# On the strain along [110] under uniaxial stress required for a given maximum zone-centre phonon frequency without LO shift of WO3 (ReO3 type)

This section seeks the strain along [110] under uniaxial stress that brings the maximum zone-centre phonon frequency without LO shift of WO3 (ReO3 type) to 586.8 cm⁻¹ within 2.0 cm⁻¹, using a series of PBEsol calculations in VASP 6.6.1. The set of settings at which calculations were possible is limited to -1.5, -1, -0.5 and 0 %.

A first run is made at 0 %, giving 583.2 cm⁻¹.

A value that is too low at an extreme setting leaves only one direction open. Accordingly, -0.5 % was examined next, and it gave 592.3 cm⁻¹.

Between the adjacent settings -0.5 % and 0 % the result passes the target of 586.8 cm⁻¹, but neither lies within the tolerance. The nearest result is that of 0 %, namely 583.2 cm⁻¹. By linear interpolation, the target would be reached at about -0.20 %.